The goal here is to find the pressure at which CaSi2 (R-3m) has a density of 2.50 g/cm³, within 0.01 g/cm³. We answer this with PBEsol, using VASP 6.6.1. Keep in mind that the settings are fixed in advance. Only 0, 1, 2 and 4 GPa can be used.

A first calculation at 0 GPa yields 2.43 g/cm³. To correct a value that is too low, we use the fact that pressure raises the density. This leads to 1 GPa, and the run gives 2.47 g/cm³. A straight line through the last two runs reaches the target at about 1.7 GPa. The nearest available setting is 2 GPa, which gives 2.50 g/cm³. This meets the tolerance, and the search finishes.

All runs described so far are summarised below, in the order in which they were performed.

| pressure (GPa) | density (g/cm³) |
|---|---|
| 0 | 2.43 |
| 1 | 2.47 |
| 2 | 2.50 |